Using EAM in LAMMPS 22 Jul 2025, I searched for the strain along [010] under uniaxial stress that gives Fe2CoNi4Pt (Pmm2) a mean nearest-neighbour distance of 2.4606 Å, within 0.0020 Å. I could only run the calculations at 0, +1.5, +3 and +4.5 %.

The first run, at 0 %, gives 2.5013 Å.
At the extreme setting used first, the computed value is too high. The remaining settings lie on a single side, and +1.5 % is taken next. It gives 2.4894 Å.
Drawing a straight line through the last two results, I expect the target at about +5.1 %. At +4.5 %, the nearest setting, I get 2.4616 Å.
With this, the search is done. The result is within the tolerance, and it took three runs.